## Target ionisation energy among films that contain arsenic

Which of 11 films that contain arsenic has an ionisation energy of 5.464 eV, to within 0.020 eV? Calculations with SCAN in VASP, one candidate at a time, answer this. Before these calculations, all structures had been relaxed using PBE.

The band gap of each candidate is already known from earlier calculations and is listed below.

```
candidate,crystal structure,film,band gap (eV)
InAs(110),zinc blende,6.6 Å,0.71
In2SbAs(110),–,"9 Å, As at the surface",0.64
GaIn4As5(100),Imm2,8.6 Å,1.02
Al2BAs3(11-20),P3m1,7.7 Å,1.10
Al2InAs3(11-20),P3m1,8.3 Å,1.45
LiBeAs(100),P4/nmm,5.6 Å,0.74
Al2In3As4P(11-20),R3m,6.3 Å,0.70
AlGaInAs3(11-20),P3m1,10.4 Å,1.11
BeSnAs2(11-20),R3m,8.0 Å,0.50
Al2AsP(11-20),R3m,9.9 Å,1.18
GaInSbAs(11-20),P3m1,8.7 Å,1.10
```

Previous results for films that contain arsenic point to a trend: a larger band gap mostly comes with a higher ionisation energy. The search follows this trend.

Starting with GaInSbAs(11-20), the result is 5.057 eV. The value falls short of the target, which points to a larger band gap. The next candidate is Al2InAs3(11-20), with 1.45 eV, giving 5.451 eV. The result meets the target of 5.464 eV, so this is the crystal we wanted.